This search asks which of 14 crystals that contain arsenic reaches an elastic constant C11 of 267 GPa, within 2 GPa. We use LDA in CP2K and calculate one candidate at a time. Before starting, it helps to look at the volume per atom of the candidates, which earlier calculations have already provided.

```
candidate,structure,volume per atom (Å³)
In2SbAs,P-4m2,30.626
RbAsO3,cubic perovskite,11.496
ZnPbAsP,P3m1,23.742
Al2GaAs2P,I-4m2,21.482
In4As3P,P-43m,26.931
AlGaSbAs,R3m,25.257
CsSnAs,P6_3mc,33.539
AlIn2As3,P3m1,25.773
BiAsTe2S,R3m,27.176
AlGa2As3,P3m1,22.248
GaAlAs2,P-4m2,22.271
AlAs,wurtzite,22.318
Al3GaBiAs3,R3m,24.277
AsPTe2Se,R3m,24.373
```

Earlier results for crystals that contain arsenic show that those with a larger volume per atom mostly have a lower elastic constant C11. We used this to guide our choice of candidates.

1. First we calculate AlGaSbAs, which gives 122 GPa.
2. We need to bring the value up, so the next crystal should have a smaller volume per atom. We pick Al2GaAs2P (21.482 Å³) and get 149 GPa.
3. This is too low, so we next take a crystal with a smaller volume per atom: RbAsO3, whose volume per atom is 11.496 Å³. It gives 266 GPa.

This is the crystal we were looking for, so the search ends here after three runs.